Screening crystals of two elements by minimum direct gap

The aim is to identify, among 15 crystals of two elements, a crystal with a minimum direct gap of 10.93 eV within 0.20 eV, calculating the minimum direct gap of one candidate after another with RS-DDH in VASP. Structural relaxation was done separately, with r2SCAN, prior to the calculations reported here.

The mean atomic mass of every candidate is already known and is listed below.

\begin{tabular}{lrr}
\hline
candidate & structure & mean atomic mass (u) \\
\hline
AlP & P4\_2/mnm & 29.0 \\
SiO2 & I4\_1/amd & 20.0 \\
AlSb & P4\_2/mnm & 74.4 \\
TeO3 & R-3c & 43.9 \\
ZrO2 & C2/m & 41.1 \\
HfO2 & Pnma & 70.2 \\
AlN & P4\_2/mnm & 20.5 \\
SnO2 & C2/m & 50.2 \\
TiO2 & Pbca & 26.6 \\
GaS & Pnnm & 50.9 \\
GeN2 & Pa-3 & 33.5 \\
CdTe & zinc blende & 120.0 \\
AlAs & P4\_2/mnm & 51.0 \\
AlAs & zinc blende & 51.0 \\
GaP & wurtzite & 50.3 \\
\hline
\end{tabular}

Earlier results for crystals of two elements point to a tendency for the minimum direct gap to be smaller when the mean atomic mass is higher, and the search makes use of this.

1. Starting with CdTe, the calculation gives 1.30 eV.
2. The value is too low, which points to a lower mean atomic mass. The next choice, AlN at 20.5 u, yields 5.79 eV.
3. That is too low, so a crystal with a lower mean atomic mass is chosen next: SiO2, whose mean atomic mass is 20.0 u. It gives 10.90 eV.

The value is close enough to the target of 10.93 eV, so the search ends with this crystal.